## Crystals of space group C2: search for a crystal with the required effective electron mass

The objective was an effective electron mass of 0.39 mₑ, within 0.03 mₑ, from one of 15 crystals of space group C2. Candidates were calculated one after another in GPAW with GLLB-SC. The crystal structures had been relaxed with r2SCAN beforehand. Values of minimum direct gap for all candidates, taken from previous calculations, were as follows.

| candidate | minimum direct gap (eV) |
|---|---|
| Zr3Si3N8 | 3.36 |
| Ge3Sn3N8 | 1.75 |
| SiGeO4 | 7.70 |
| Cd4Bi6ICl | 0.80 |
| Si3Ge3N8 | 4.86 |
| Si2GeO6 | 8.35 |
| GeC3O8 | 7.10 |
| Zr3Ge3N8 | 3.41 |
| Hf3Si3N8 | 3.68 |
| HfSnTe2Se2 | 1.13 |
| K2Hg3Ge2S8 | 3.32 |
| B3AsO6 | 7.58 |
| SiGe3O8 | 6.90 |
| Hf3Ge3N8 | 3.53 |
| Si5SnC6 | 2.65 |

The choice was guided by earlier results for crystals of space group C2, among which a larger minimum direct gap mostly went with a larger effective electron mass.

The search started with GeC3O8, which gave 0.99 mₑ.

To bring the value down, a smaller minimum direct gap was needed. Ge3Sn3N8, at 1.75 eV, was calculated and returned 0.16 mₑ.

Drawing a straight line through the last two points gave a minimum direct gap of about 3.23 eV. K2Hg3Ge2S8, with 3.32 eV, was nearest among those left and yielded 0.44 mₑ.

Too high. The next candidate, Si5SnC6, had a smaller minimum direct gap (2.65 eV) and gave 0.31 mₑ.

The search ended without a match. Based on the results so far and the rule that guided the search, the wanted crystal was expected to have a minimum direct gap between 2.65 eV and 3.32 eV, but none of the untried candidates fell in that range. The closest result was that of K2Hg3Ge2S8, at 0.44 mₑ.